### Pressure and the volume per atom of ZnPb2Te3 (I4/mmm)

The goal is the pressure at which ZnPb2Te3 (I4/mmm) has a volume per atom of 31.67 Å³, to within 0.07 Å³. Runs use r2SCAN in VASP 6.6.1. Only the settings 0, 0.5, 1 and 2 GPa are available for runs.

The first run, at 0.5 GPa, gives 31.29 Å³. The current result is too low, and pressure lowers the volume per atom. The search therefore moves to 0 GPa and obtains 31.71 Å³. The result lies within the tolerance, and the search ends after two runs.